Among 14 crystals of three elements, one with a mean nearest-neighbour distance of 1.9820 Å within 0.0300 Å is sought. Candidates are calculated one after the other with PET-MAD-S 1.6 using UPET 0.3.1. Values of the mean atomic mass, available beforehand for every candidate, are collected in the table below.

| candidate | structure | mean atomic mass (u) |
|---|---|---|
| YGa5N6 | P3m1 | 43.5 |
| SiSnC2 | R3m | 42.7 |
| InCu4Sn | F-43m | 81.3 |
| Zr4CN2 | I-4m2 | 57.8 |
| ScZn3Ag4 | Im-3m | 84.1 |
| ZrZnP | P-62m | 62.5 |
| CdGeAs2 | Aem2 | 83.7 |
| Ta3Nb3Al2 | Pmm2 | 109.4 |
| Nb2SiC | R-3m | 56.5 |
| Al4SbAs3 | Pmm2 | 56.8 |
| SnPbO3 | cubic perovskite | 74.8 |
| LaY4N5 | R-3m | 56.5 |
| TiTaAl2 | P4/mmm | 70.7 |
| Nb8C3N5 | Pmmm | 53.1 |

Earlier results for crystals of three elements show that those with a higher mean atomic mass mostly also have a larger mean nearest-neighbour distance. This tendency guides the choice of candidates here. Starting with Al4SbAs3, the calculated mean nearest-neighbour distance is 2.4914 Å. This value is too high, so a crystal with a lower mean atomic mass is considered next: SiSnC2, whose mean atomic mass is 42.7 u. It gives 1.9529 Å. With this result, the crystal sought has been found, the target of 1.9820 Å having been met after two runs.